Setting the volume per atom of MgZn3Cd4O8 (Pm) through the strain along [001] under uniaxial stress

At what strain along [001] under uniaxial stress does the volume per atom of MgZn3Cd4O8 (Pm) reach 14.002 Å³, to within 0.007 Å³? This is answered with a series of r2SCAN calculations in VASP 6.6.1. Only the settings -2.4, -1.2, 0, +1.2 and +2.4 % are available for runs in this workflow.

The search begins with a run at -2.4 %. The result is 13.916 Å³. Because stretching a crystal usually gives it more volume and the current value is too low, the workflow selects -1.2 % as the next setting. It returns 13.955 Å³. Drawing a straight line through the two most recent points suggests about +0.2 %. The closest setting that can be used is 0 %, yielding 13.988 Å³. This moves towards the target without reaching it. Continuing in the same direction, +1.2 % gives 14.021 Å³. Between 0 % and +1.2 %, which are neighbours among the available settings, the result passes through 14.002 Å³ without either run landing within the tolerance. The closest result is 13.988 Å³, from 0 %. Interpolating linearly gives an estimate of about +0.5 %.